Shear modulus of AlGa3P4 (P-43m) as a function of share of Ga replaced by B

Calculations with PET-OMAD-S+D3(BJ) in UPET 0.3.1 are carried out at several settings of share of Ga replaced by B in order to determine where the shear modulus of AlGa3P4 (P-43m) reaches 43.24 GPa, within 2.00 GPa. Calculations are available only at the following settings: 0, 33.3, 66.7 and 100 %.

At 100 %, the starting point, the calculation returns 89.37 GPa. With the first run placed at the limit of the range and its value above the target, the choice of direction is fixed. The workflow proceeds to 33.3 %, for which the result is 51.21 GPa.

The direction of the last step was correct, though the target was not yet reached. A run at 0 %, further along, yields 44.60 GPa. As this lies within the tolerance, the search terminates here.